HgSe (zinc blende): the share of Hg replaced by Cd that gives a density of 5.76 g/cm³ within 0.10 g/cm³ is sought. Each run uses LDA in VASP. Only 0, 25, 50, 75 and 100 % are open for calculation.

The starting run, at 0 %, yields 8.24 g/cm³. Starting at an end of the range gave a value that was too high. That leaves settings on one side only. The next run uses 25 % and gives 7.64 g/cm³. The last step helped but fell short. Going on to 50 % gives 7.04 g/cm³. Still short of the target. Further on, at 75 %: 6.43 g/cm³. The step went the right way but too little. At 100 % the result is 5.81 g/cm³. This result is close enough to 5.76 g/cm³, and the search ends.